V2Te3 (R-3): setting the maximum atomic spin moment through the choice of biaxial strain in the (0001) plane

To find the biaxial strain in the (0001) plane at which V2Te3 (R-3) has a maximum atomic spin moment of 2.03 μB (within 0.01 μB), I ran a series of PBE calculations in VASP. Calculations can only be run at the following settings: -2, -1, 0, +1 and +2 %.

At 0 %, the calculation gives 2.05 μB. Too high, but with only one run the direction is unknown. A run at +2 % gave 2.09 μB.

A straight line through the last two runs reaches the target at about -1.0 %. The nearest available setting is -1 %, which gave 2.03 μB. This meets the target within the tolerance. The search is complete after three runs.